This section describes a search among 13 crystals that contain yttrium for a volume per atom of 9.945 Å³ (tolerance 0.300 Å³). Candidates were calculated sequentially with PBE in VASP.

For all candidates, the mean atomic mass is available beforehand, as listed below.

```
candidate           mean atomic mass (u)
Y3Sc3AlN7 (R3m)                     37.6
YTiCoNi (Pmc2_1)                    63.6
Y4Cr3B6 (R-3m)                      44.3
Y2CoNi5 (R3m)                       66.3
YAl3Ga2N6 (Pmm2)                    32.8
LaYTi2O6 (P4/mmm)                   42.0
YCoGe (Pnma)                        73.5
Y4Co6OsSn6 (Im-3m)                  94.8
YNbCd2O6 (Cc)                       50.3
YTlO3 (R32)                         68.3
LaYGa2O6 (P-3m1)                    46.3
YScV2O6 (P-3m1)                     33.2
Y2Co2Hg (P4/mbm)                    99.3
```

Earlier results for crystals that contain yttrium show that those with a higher mean atomic mass mostly have a larger volume per atom, and this trend was used to guide the choice of candidates.

The first candidate is YTiCoNi, for which the volume per atom comes out at 16.842 Å³.

The value lies above the target. The next candidate, YAl3Ga2N6, has a lower mean atomic mass of 32.8 u and yields 10.109 Å³.

This is the crystal sought, identified after two runs.